Finding a crystal with a given lattice parameter a among crystals of space group Pm-3m that contain nitrogen

Here the task was to find, among 13 crystals of space group Pm-3m that contain nitrogen, a crystal with a lattice parameter a of 4.9660 Å (tolerance 0.0400 Å). We worked through them one by one with PBE calculations in GPAW 26.7.0.

What we knew going in was the mean atomic mass of each candidate, shown below.

```
candidate  mean atomic mass (u)
Ta4C3N                     96.7
Be3NF3                     14.0
Cu3NF3                     37.4
Nb3VN4                     48.2
Co3InN                     61.1
Hf4C3N                     95.5
ZrTi3N4                    36.4
Zr3TiN4                    47.2
TaNb3N4                    64.5
Ti4C3N                     30.2
Ca3TlN                     67.7
Cr3InN                     57.0
Ni4N                       49.8
```

Earlier work on crystals of space group Pm-3m that contain nitrogen had shown that a higher mean atomic mass mostly meant a larger lattice parameter a, so we chose accordingly.

1. We started with Zr3TiN4, which gave 4.5197 Å.
2. It was too low, so we went for a crystal with a higher mean atomic mass. That was Ca3TlN, at 67.7 u, and it came out at 4.9521 Å.

That result met the target, and we were done after two runs.